Finding the share of W replaced by Nb that gives W (bcc) a target lattice parameter a

I look for the share of W replaced by Nb at which the lattice parameter a of W (bcc) comes to 3.175 Å, within 0.001 Å, using r2SCAN in the unnamed plane-wave code. Only the settings 0, 3.12, 6.25 and 12.5 % can be calculated here.

The run at 0 % comes first and gives 3.168 Å. The first run uses the setting at one end of the range and gives a value that is too low. Only settings on one side remain, so 3.12 % comes next. It gives 3.172 Å. The last two runs, joined by a straight line, point to about 5.5 %. I take 6.25 % as the nearest setting and obtain 3.176 Å. That is close enough to the target of 3.175 Å, and the search ends here.